To determine at which strain along [001] under uniaxial stress the density of MgGeO3 (C2/c) comes to 4.408 g/cm³ (within 0.004 g/cm³), we performed a series of PET-MAD-S 1.6 calculations with UPET 0.3.1. Runs can be carried out only at 0, +1.2, +2.4 and +3.6 %, with no intermediate settings.

The first run, at 0 %, gives 4.433 g/cm³. It is known that stretching a crystal usually lowers its density. As the value reached so far is too high, the search moves to the side this points to, where +2.4 % gives 4.377 g/cm³. The linear estimate based on the last two runs is about +1.1 %, and the closest setting that can be used, +1.2 %, gives 4.406 g/cm³. The value is within the tolerance, which ends the search.